Search over 11 crystals that contain tungsten for a formation energy of -0.23 eV/atom, to within 0.03 eV/atom. Calculations: PBE+D3(BJ) in GPAW, one crystal at a time.

Previously calculated mean nearest-neighbour distance per candidate:

| candidate | mean nearest-neighbour distance (Å) |
|---|---|
| Ti2W2Se5S3 (Pm) | 2.461 |
| W2MoSe3S3 (Cm) | 2.447 |
| TaWSe4 (P-3m1) | 2.563 |
| Ta2ReWS8 (Pmm2) | 2.412 |
| TaWS4 (C2/m) | 2.423 |
| ReWSn2S8 (P3m1) | 2.495 |
| TiWTe2S2 (P-6m2) | 2.599 |
| VWMo2Te8 (Pm) | 2.709 |
| TaW3Se6S2 (Pm) | 2.502 |
| PtW2S6 (P3m1) | 2.416 |
| TaWTe2S2 (P-6m2) | 2.599 |

In earlier results for crystals that contain tungsten, a higher formation energy was mostly found together with a larger mean nearest-neighbour distance. This steers the choice.

First candidate: W2MoSe3S3, formation energy -0.80 eV/atom. Too low, so next a crystal with a larger mean nearest-neighbour distance: VWMo2Te8 (mean nearest-neighbour distance 2.709 Å), which gives -0.24 eV/atom. Match found: this is the crystal that was looked for. Search closed.